We want the pressure at which AlGa2InO6 (Cm) has a minimum direct gap of 2.406 eV. A deviation of up to 0.040 eV is acceptable. The calculations use PBE in VASP 6.6.1. Only the settings 0, 3, 6, 9 and 12 GPa are open to us.

At 0 GPa, the first run yields 1.740 eV. The first run used an extreme setting. Its value is too low. Only settings on one side remain. The next run uses 3 GPa. It gives 1.911 eV. By a linear estimate, the target lies at about 11.7 GPa. The nearest setting available is 12 GPa, which yields 2.557 eV. A linear estimate from the last two runs points to about 9.9 GPa. The closest setting we can use is 9 GPa. The result there is 2.478 eV. Fitting a straight line to the last two runs gives about 6.3 GPa. So the next run is at 6 GPa. It gives 2.378 eV. That result is close enough to the target of 2.406 eV. The search stops here.